This section describes a search among 15 sheets that contain titanium for an ionisation energy of 5.99 eV (tolerance 0.04 eV). Candidates were calculated sequentially with r2SCAN+D3(BJ) in VASP.

The following table lists, for each candidate, the mean nearest-neighbour distance established in earlier calculations.

```json
[
  {"candidate": "Hf2TiS6", "form": "single layer", "mean nearest-neighbour distance (Å)": 2.48},
  {"candidate": "ZrTi2Sn2Se10", "form": "single layer", "mean nearest-neighbour distance (Å)": 2.61},
  {"candidate": "Hf2TiSe3S3", "form": "2 layers", "mean nearest-neighbour distance (Å)": 2.52},
  {"candidate": "Hf3TiS8", "form": "2 layers", "mean nearest-neighbour distance (Å)": 2.49},
  {"candidate": "HfTiS4", "form": "single layer", "mean nearest-neighbour distance (Å)": 2.45},
  {"candidate": "TiS2", "form": "3 layers", "mean nearest-neighbour distance (Å)": 2.42},
  {"candidate": "Hf4TiSnS12", "form": "2 layers", "mean nearest-neighbour distance (Å)": 2.50},
  {"candidate": "Hf2TiSe6", "form": "2 layers", "mean nearest-neighbour distance (Å)": 2.61},
  {"candidate": "ZrHf2TiSe8", "form": "single layer", "mean nearest-neighbour distance (Å)": 2.62},
  {"candidate": "TiSn2Se6", "form": "single layer", "mean nearest-neighbour distance (Å)": 2.64},
  {"candidate": "ZrHfTiS6", "form": "single layer", "mean nearest-neighbour distance (Å)": 2.47},
  {"candidate": "Hf4TiSe10", "form": "2 layers", "mean nearest-neighbour distance (Å)": 2.63},
  {"candidate": "HfTiSe2S2", "form": "2 layers", "mean nearest-neighbour distance (Å)": 2.50},
  {"candidate": "TiSn2S6", "form": "2 layers", "mean nearest-neighbour distance (Å)": 2.50},
  {"candidate": "Zr2TiSe6", "form": "2 layers", "mean nearest-neighbour distance (Å)": 2.62}
]
```

Previous results for sheets that contain titanium show a general tendency for the ionisation energy to be lower when the mean nearest-neighbour distance is larger, and candidates were chosen with this in mind.

1. The first calculation, for Hf2TiS6, yields an ionisation energy of 6.50 eV.
2. This is too high, so a crystal with a larger mean nearest-neighbour distance was chosen next: ZrTi2Sn2Se10, with a mean nearest-neighbour distance of 2.61 Å. It gives 5.87 eV.
3. Since the result is too low, a candidate with a smaller mean nearest-neighbour distance was selected, namely Hf2TiSe3S3 (2.52 Å), which gives 5.95 eV.

This crystal is therefore the one sought, and the search ends here.